The goal: among 9 single layers, find an electron affinity of 4.6 eV. Within 0.1 eV is fine. The electron affinity comes from PBEsol+D3, run in PySCF, candidate by candidate. We didn't relax the structures in this step. They'd been relaxed with PBE+D3(BJ) before.

Earlier calculations gave the band gap for every candidate. The table lists them.

| candidate | band gap (eV) |
|---|---|
| InSe | 1.6 |
| In2SeS | 1.8 |
| In3Se2S | 1.6 |
| Sb2S2IBr | 1.7 |
| CdCl2 | 3.9 |
| Sb2Te2Se | 0.6 |
| BaSnF4 | 4.2 |
| Sb2TeSe2 | 0.8 |
| BiSbI6 | 2.3 |

Earlier results for single layers show a pattern. Those with a larger band gap mostly have a smaller electron affinity. We use that to pick the next candidate. First candidate: InSe. Result: 4.4 eV. That's below the target. We go for a smaller band gap: Sb2TeSe2, with 0.8 eV. Result: 4.6 eV. This crystal fits. The search ends here.